The question: which of 12 crystals that contain lead has a mean nearest-neighbour distance of 1.6364 Å, within 0.0600 Å? The mean nearest-neighbour distance is calculated with PBE+D3(BJ) in CP2K, for one candidate at a time.

The mean atomic mass is already known for every candidate. It is listed below.

<table>
<tr><th>candidate</th><th>structure</th><th>mean atomic mass (u)</th></tr>
<tr><td>GeSnPbC</td><td>R3m</td><td>102.6</td></tr>
<tr><td>Ge3Pb</td><td>P3m1</td><td>106.3</td></tr>
<tr><td>InPb2</td><td>I4/mmm</td><td>176.4</td></tr>
<tr><td>AlCuPbAs2</td><td>Pmmm</td><td>89.5</td></tr>
<tr><td>CdPbTeSe</td><td>Pmm2</td><td>131.5</td></tr>
<tr><td>CsPbI3</td><td>cubic perovskite</td><td>144.2</td></tr>
<tr><td>CaPb3</td><td>Cu3Au type</td><td>165.4</td></tr>
<tr><td>GePbO4</td><td>I4_1md</td><td>57.3</td></tr>
<tr><td>PbCO4</td><td>I4_1md</td><td>47.2</td></tr>
<tr><td>LaAl2Pb2</td><td>P-3m1</td><td>121.5</td></tr>
<tr><td>SnPbNCl</td><td>R3m</td><td>93.8</td></tr>
<tr><td>GePb3C2</td><td>P3m1</td><td>119.7</td></tr>
</table>

We use a rule from earlier results for crystals that contain lead. A higher mean atomic mass usually comes with a larger mean nearest-neighbour distance. This guides the choice. The first candidate is AlCuPbAs2. Its mean nearest-neighbour distance comes out at 2.6378 Å. That is too high. So we pick a crystal with a lower mean atomic mass: PbCO4, whose mean atomic mass is 47.2 u. It gives 1.6097 Å. That matches 1.6364 Å. The search ends after two runs.